The task: find the strain along [100] under uniaxial stress at which GaIn3Pt2 (P-4m2) has a transverse strain of 0.4 %, within 0.1 %. We calculate with PBE in SIESTA. Runs are available at -2, -1, +1 and +2 % and at no other setting, so the answer must be one of these.

Our first setting is +2 %. It gives -0.8 %. The value so far is too low. Since a crystal that is stretched in one direction usually shrinks across it, we move to +1 %, which gives -0.4 %. A straight line through the last two runs reaches the target at about -1.0 %. The nearest available setting is -1 %, which gives 0.4 %. This is within the tolerance, so the search stops here.